# Surface energy across films that contain aluminium: looking for a match

Goal: among 14 films that contain aluminium, one with a surface energy of 2.88 J/m², within 0.07 J/m². I run PET-OMAD-S+D3(BJ) in UPET on the candidates one after the other. From earlier calculations I already have the mean nearest-neighbour distance of each candidate:

| candidate | crystal structure | film | mean nearest-neighbour distance (Å) |
|---|---|---|---|
| AlInO3(10-10) | P6_3/mmc | 11.3 Å | 1.907 |
| GaAlN2(10-10) | R-3m | 3.4 Å | 1.912 |
| AlN(110) | zinc blende | 9.3 Å | 1.842 |
| GaAlP2(11-20) | P3m1 | 7.6 Å | 2.316 |
| AlGaPN(11-20) | P3m1 | 3.5 Å | 1.923 |
| Al2Ga4Sb3As3(010) | Cm | 18.8 Å | 2.483 |
| Al2SbP(11-20) | R3m | 6.2 Å | 2.412 |
| Al2CS(11-20) | R3m | 6.9 Å | 1.986 |
| Al2Ga3P5(11-20) | R3m | 7.7 Å | 2.320 |
| Al4SbAsP2(010) | Cm | 4.1 Å | 2.359 |
| Al2GaP3(11-20) | P3m1 | 3.9 Å | 2.288 |
| Al4GaSb5(100) | Imm2 | 6.5 Å | 2.637 |
| ScAlN2(110) | P4/mmm | 12.8 Å | 2.075 |
| AlGa2As3(010) | Imm2 | 18.1 Å | 2.422 |

I go by a trend among films that contain aluminium: a larger mean nearest-neighbour distance usually comes with a lower surface energy. First run: Al2Ga4Sb3As3(010), with a surface energy of 0.82 J/m². To bring the value up I chose AlN(110), whose mean nearest-neighbour distance of 1.842 Å is smaller. Its result is 2.85 J/m². Good enough: this crystal meets the target, and it took two runs.